The aim is to identify the biaxial strain in the (001) plane for which MoGe2 (I4/mmm) exhibits a Fermi velocity of 4.105 ×10⁵ m/s within 0.010 ×10⁵ m/s. The calculations employ PBEsol as implemented in GPAW 26.7.0. The available runs are restricted to settings of -1, -0.5, 0, +0.5 and +1 %.

At -0.5 %, the first result is 4.053 ×10⁵ m/s.

The result falls short of the target. As the direction of the dependence is not yet known, a further run at 0 % is performed, yielding 4.003 ×10⁵ m/s.

A linear estimate from the last two runs gives about -1.02 %. The nearest setting that can be used is -1 %, yielding 4.106 ×10⁵ m/s.

The result agrees with the target of 4.105 ×10⁵ m/s within the tolerance, which concludes the search.